We seek the share of Zn replaced by Cd at which Mg2Zn3O5 (Cm) has a lattice parameter c of 8.46 Å, to within 0.03 Å. The lattice parameter c is calculated with PBEsol using VASP. Consider only 0, 33.3, 66.7 and 100 %, since runs at any other setting are not possible here.

We begin at 66.7 % and obtain 8.26 Å. The value is below the target, and a single point gives no direction. We therefore try 0 %, which gives 7.90 Å.

Wrong direction. We try 100 % instead, which gives 8.44 Å. The value is accepted. In total, three runs were made.